Screening crystals that contain cobalt for a target Debye temperature

Here we search for a Debye temperature of 614.9 K, within 10.0 K, among 17 crystals that contain cobalt. Candidates are calculated one at a time with PBE in CP2K. For every candidate, the mean atomic mass is known in advance. Here are the values:

| candidate | mean atomic mass (u) |
|---|---|
| Al2CoRu (Heusler) | 53.49 |
| Co3IrSi4 (R3) | 60.17 |
| Al2CoCu (Heusler) | 44.11 |
| CoPtSi (half-Heusler) | 94.03 |
| CoNi2Ge6 (I4/mmm) | 68.01 |
| FeCo (CsCl type) | 57.39 |
| Al2CoCu (P4/mmm) | 44.11 |
| TaCo2Mo (Cmmm) | 98.69 |
| ZrCoAs (half-Heusler) | 75.03 |
| CoGe (CsCl type) | 65.78 |
| AlCo (CsCl type) | 42.96 |
| CoSi (P2_13) | 43.51 |
| TiAlCoPt (Pmmm) | 82.22 |
| Co2NCl (P-4m2) | 41.83 |
| CoNi2Sn6 (I4/mmm) | 98.73 |
| TaMnAlCo (F-43m) | 80.45 |
| TiCo (CsCl type) | 53.40 |

To choose the next candidate, we use a trend seen in earlier results for crystals that contain cobalt: those with a higher mean atomic mass mostly have a lower Debye temperature.

1. For CoNi2Ge6, our first candidate, the calculation gives 293.1 K.
2. We need a higher result, which points to a lower mean atomic mass. AlCo, with 42.96 u, gives 619.4 K.

This is within the tolerance, so this crystal is the one we were looking for.